Screening crystals of space group P6_3/mmc for a chosen density

I go through 11 crystals of space group P6_3/mmc one by one, calculating the density with HSE06+D3 in VASP 6.6.1, until one is within 0.20 g/cm³ of 5.05 g/cm³.

Known mean atomic mass of each candidate:

| candidate | mean atomic mass (u) |
|---|---|
| GaSe | 74.35 |
| N | 14.01 |
| GaS | 50.89 |
| AlS | 29.52 |
| WSe2 | 113.93 |
| InSe | 96.90 |
| MoSe2 | 84.63 |
| InS | 73.44 |
| MoS2 | 53.36 |
| AlSe | 52.98 |
| WS2 | 82.65 |

My choice follows earlier results for crystals of space group P6_3/mmc, in which a higher mean atomic mass mostly came with a higher density. I start with WS2: 7.65 g/cm³. The result is too high. Next is GaS, with a mean atomic mass of 50.89 u, which is lower. It gives 3.85 g/cm³. Drawing a straight line through the last two points, I expect the target near a mean atomic mass of 60.92 u. I take MoS2 (53.36 u) and get 5.02 g/cm³. This is the crystal I was looking for, and the search ends after three runs.